r2SCAN calculations in VASP locate the thickness of a film with (100) faces that gives GaAlN2 (P-4m2) a minimum direct gap of 2.731 eV, within 0.020 eV. The available runs cover 4.7, 7.9, 11 and 14.1 Å and no settings in between.

The search begins at 11 Å, which gives 2.682 eV.

With the value too low and only one run done, we test 4.7 Å to find the direction. It returns 1.930 eV.

The change goes the wrong way. The next run, at 14.1 Å on the other side, gives 2.735 eV.

The result lies within the tolerance, which ends the search after three runs.